At which pressure does NaAuC2N2 (R-3) attain an effective electron mass of 0.121 mₑ, to within 0.010 mₑ? This was determined from r2SCAN calculations performed with VASP 6.6.1. Calculations are available only at the following settings: 0, 2.5, 5, 7.5 and 10 GPa.

The first setting, 0 GPa, gives a value of 0.262 mₑ. A value above the target at the limiting setting restricted the search to the settings on the opposite side. Accordingly, 2.5 GPa was chosen for the second run, and it gave 0.173 mₑ. From a linear estimate based on the last two runs, the target should be reached near 4.0 GPa. The run at 5 GPa, the nearest available setting, gives 0.117 mₑ. The result is within the tolerance, so no further runs were required.